Using PBEsol in VASP 6.6.1, we look for the biaxial strain in the (0001) plane that brings the volume per atom of Al10CoMo (R-3) to 15.147 Å³, within 0.020 Å³. The set of possible runs is fixed: 0, +0.8, +1.6 and +2.4 %.

We start at 0 %, which gives 14.820 Å³.

The value so far is too low. Since stretching a crystal usually gives it more volume, the next run moves to +1.6 %, which gives 15.143 Å³. This meets the target of 15.147 Å³ within the tolerance, so no further runs are needed.